Search over share of S replaced by Se for a chosen lattice parameter a of ReWS4 (single layer)

The task is to find the share of S replaced by Se at which the lattice parameter a of ReWS4 (single layer) reaches 3.33 Å, within 0.01 Å. Each run is a PET-OMat-S calculation in UPET. The workflow accepts 0, 25, 50, 75 and 100 % as settings and no others.

At 0 %, the first run yields 3.17 Å.

With the first run at an end of the range and its value too low, only one direction is left to explore. The workflow continues with 25 %: 3.20 Å.

Not far enough yet, so the search continues in the same direction to 50 %, which gives 3.24 Å.

The last step went the right way but not far enough. The next run goes further, to 100 %, and gives 3.33 Å.

With this result inside the tolerance, the workflow finishes after four runs.